The task is to determine the biaxial strain in the (0001) plane that brings the density of Cu2Pt (P-3m1) to 13.040 g/cm³ within 0.010 g/cm³. All runs use PBE in VASP. Calculations can be carried out for 0, +0.5, +1 and +1.5 % only, and at no other setting.

The first run, at 0 %, gives 13.268 g/cm³. The current value is too high. Since stretching a crystal usually lowers its density, the next run uses +0.5 %. It gives 13.189 g/cm³. Drawing a straight line through the last two points puts the target near +1.44 %. The run at +1.5 %, the closest available setting, gives 13.040 g/cm³. This satisfies the tolerance, so no further runs are needed. Total: three runs.